Aim: among 12 crystals that contain niobium, find one with a formation energy of -0.9083 eV/atom, within 0.0500 eV/atom. Candidates are calculated one by one with MACE-MPA-0 in MACE 0.3.16. Each candidate has a known mean nearest-neighbour distance from earlier calculations. They are as follows.

| candidate | structure | mean nearest-neighbour distance (Å) |
|---|---|---|
| NbPtSe2S2 | Imm2 | 2.4531 |
| HfTa2NbAl2Co6 | P3m1 | 2.5053 |
| NbN | rock salt | 2.2252 |
| Nb4AlGa3 | Pmmm | 2.8250 |
| TaNb2Ge6 | C222 | 2.6978 |
| Nb3Ir4WSi4 | Pm | 2.4769 |
| Hf2NbN3 | Immm | 2.2322 |
| Ta2Nb4O15 | Cm | 1.9440 |
| Ta4NbVN6 | P3 | 2.0609 |
| TaNbRe2 | C2/m | 2.7297 |
| ZrTi2NbN4 | R3m | 2.1771 |
| NbVC | P3m1 | 2.0943 |

Earlier results for crystals that contain niobium show that those with a larger mean nearest-neighbour distance mostly have a higher formation energy. This guides the choice here, though the rule is drawn from crystals that contain niobium only. For TaNbRe2, the first candidate, the formation energy is -0.1769 eV/atom. That is too high, so next comes a crystal with a smaller mean nearest-neighbour distance: NbPtSe2S2, at 2.4531 Å. It gives -0.5778 eV/atom. Linear estimate from the last two results: a mean nearest-neighbour distance of about 2.2251 Å. The closest remaining candidate is NbN, at 2.2252 Å. It gives -0.9285 eV/atom. Having found the crystal that meets the target, the search stops after three runs.